A value of the strain along [111] under uniaxial stress is looked for at which the mean nearest-neighbour distance of Cd2Os2O7 (Fd-3m) lies within 0.0007 Å of 1.9922 Å. The calculations are done in UPET 0.3.1 with PET-OMAD-S. Calculations can be run only at the following settings: -3, -2, -1 and 0 %.

A value of 1.9976 Å is found in the first run, which is made at 0 %.

A value that is too high has been obtained. As stretching a crystal usually moves its atoms apart, the next run is made at -1 %. This run yields 1.9925 Å.

The required accuracy has been reached, and the search is finished with two runs.